Goal: a mean nearest-neighbour distance of 2.644 Å (within 0.004 Å) for TaGa3 (I4/mmm), to be reached by adjusting the biaxial strain in the (001) plane. All runs used PET-OMAD-S in UPET. Only the settings -1, 0, +1 and +2 % were available for runs.

First run at 0 %: 2.671 Å.

So far the result was too high. It is known that stretching a crystal usually moves its atoms apart. On that basis -1 % was chosen next. It gave 2.644 Å. The search ended here, since the result was inside the tolerance. Total: two runs.